**Among films with (11-20) faces: finding a crystal with a given work function**

Among 12 films with (11-20) faces, we looked for one with a work function of 4.39 eV, within 0.10 eV. The work function was calculated with PBEsol in SIESTA, candidate by candidate. Earlier work had computed the mean nearest-neighbour distance for all candidates. The values follow.

```
candidate	crystal structure	film	mean nearest-neighbour distance (Å)
Ti(11-20)	–	9 Å, Ti at the surface	2.731
Ag(11-20)	R-3m	4.3 Å	2.814
S(11-20)	Pm-3m	12.5 Å	2.480
ZrHf2(11-20)	–	10 Å, Zr at the surface	3.017
NiTeSe(11-20)	P3m1	3.7 Å	2.369
Al2BiAs(11-20)	R3m	6.4 Å	2.548
In2Te3(11-20)	R-3m	6.4 Å	2.908
Y(11-20)	hcp	7.2 Å	3.399
Li3ZnSn(11-20)	R3m	4.6 Å	2.669
CoNiAs2(11-20)	P-3m1	9.0 Å	2.317
NiPdBi2(11-20)	P-3m1	6.4 Å	2.676
NbP(11-20)	WC type	9.9 Å	2.489
```

We relied on a trend seen in films with (11-20) faces. Where the mean nearest-neighbour distance was larger, the work function was mostly smaller. The next candidate was picked on that basis. The search began with Ag(11-20), which gave 4.25 eV. The value fell short, so we moved to a smaller mean nearest-neighbour distance. Ti(11-20), at 2.731 Å, gave 2.62 eV. This time the rule of thumb failed. Ti(11-20) was further from the target. So mean nearest-neighbour distance was not all that counted, and we continued. Since the value is too low, the next candidate is CoNiAs2(11-20), with a smaller mean nearest-neighbour distance of 2.317 Å. Its result is 4.97 eV. From the last two results, a straight line pointed to a mean nearest-neighbour distance near 2.419 Å. We took NiTeSe(11-20), whose mean nearest-neighbour distance was 2.369 Å. It gave 4.41 eV. That result lay within the tolerance. This was the crystal looked for, found after four runs.